Screening crystals that contain aluminium for a target Debye temperature

This memo tracks a search over 10 crystals that contain aluminium. Target Debye temperature: 499.2 K, within 20.0 K. Runs use SevenNet-0+D3(BJ) in SevenNet 0.13.0, one crystal at a time. The table lists the mean nearest-neighbour distance for each candidate, from earlier calculations.

```
candidate,structure,mean nearest-neighbour distance (Å)
AlIn6Sb7,R3,2.7774
Sc2AlGaO6,Cm,1.9258
AlGaSbN3,Cc,1.9077
ZnAl2Se2S2,Cmm2,2.3223
Y4AlGaIn4N10,P2/m,2.2888
LuAl2GaO6,C2/m,1.8496
Al4SbAs3,Cm,2.4682
AlGa2InO6,P-3m1,1.9674
Na3AlGeSe,Ima2,2.7303
Al2GaB3N6,Cm,1.6613
```

For crystals that contain aluminium, earlier results show a trend: those with a larger mean nearest-neighbour distance mostly have a lower Debye temperature. The search uses this. Run 1 is Na3AlGeSe. The Debye temperature comes out at 200.7 K. Too low. We choose Y4AlGaIn4N10, with a smaller mean nearest-neighbour distance of 2.2888 Å. It gives 431.2 K. The value falls short. A crystal with a smaller mean nearest-neighbour distance should help. AlGa2InO6, at 1.9674 Å, gives 510.0 K. This is the crystal in question, and the search is done.